The task is to find, among 16 crystals that contain gallium, one whose mean nearest-neighbour distance is 2.4629 Å within 0.0200 Å. Calculations use PET-OMat-S in UPET, one crystal at a time.

The table gives the known mean atomic mass for every candidate.

| candidate | structure | mean atomic mass (u) |
|---|---|---|
| YGa5N6 | C2/m | 43 |
| Mn3Ga2Co6Sb | P-3m1 | 65 |
| AlGa2P3 | R3 | 43 |
| ScGaN2 | Pmn2_1 | 36 |
| AlGa3Sb2P2 | Pmm2 | 68 |
| MnGaNi2 | Heusler | 61 |
| GaAgHg2Se3S | Cm | 106 |
| GaIn2BP4 | Pm | 54 |
| Sc2AlGaN4 | Pm | 30 |
| Al2GaP2N | Cm | 33 |
| GaB3As4 | R3m | 50 |
| AlGa2B3N6 | P31m | 24 |
| Sc2AlGaO6 | Cm | 28 |
| Al2Ga3InN6 | P-4m2 | 38 |
| GaF3 | R-3c | 32 |
| Ga4Sb2AsP | Pm | 79 |

Earlier results for crystals that contain gallium show that those with a higher mean atomic mass mostly have a larger mean nearest-neighbour distance. This guides the choice here.

1. The search starts with GaIn2BP4, which gives 2.2350 Å.
2. The result falls short, so the search moves to a higher mean atomic mass: AlGa3Sb2P2 (68 u) yields 2.4942 Å.
3. The last two results, on a straight line, call for a mean atomic mass near 66 u. Mn3Ga2Co6Sb comes closest with 65 u and gives 2.4631 Å.

With this result the search is complete: this crystal meets 2.4629 Å.